**Matching a wanted volume per atom within crystals that contain zinc**

The volume per atom should be 23.9 Å³, within 0.9 Å³. Candidates: 12 crystals that contain zinc, calculated in turn with PET-OMat-S in UPET.

Candidates with their known mean atomic mass:

```
candidate             mean atomic mass (u)
Zn6TeSe3S2 (C2)                       68.4
La2VZnO6 (P4/mmm)                     49.0
ZnGa2SiN4 (I-42m)                     36.1
Na2Zn3GeAs4 (C222)                    61.4
ZnPbSbP (Pmm2)                       106.3
ZnCd3Se3S (Pm)                        83.9
LiZnFe2As2 (Pmma)                     55.6
Mg3Zn5SeS7 (P3m1)                     44.0
ZnPt3O6 (Cmmm)                        74.7
MgZnCd2Te4 (I-42m)                   103.1
LaZn3SiPb (P6_3/mmc)                  95.1
Cs3K9Zn2Se8 (Cm)                      68.8
```

The choice of candidates follows a trend seen earlier for crystals that contain zinc. Those with a higher mean atomic mass mostly have a larger volume per atom.

Run 1, ZnGa2SiN4: 11.1 Å³. Too low. Cs3K9Zn2Se8, whose mean atomic mass is 68.8 u, is higher in mean atomic mass and gives 35.6 Å³. Drawing a straight line through the last two results gives about 53.2 u for the mean atomic mass. Of those left, LiZnFe2As2 (55.6 u) is nearest: 14.4 Å³. From the last two results on a straight line, the target lies at about 61.5 u in mean atomic mass. The run on Na2Zn3GeAs4 (61.4 u) gives 22.3 Å³. A linear estimate puts the target at a mean atomic mass of about 62.6 u. Zn6TeSe3S2 comes nearest with 68.4 u and yields 23.3 Å³. The result is close enough to 23.9 Å³, and the search ends with this crystal.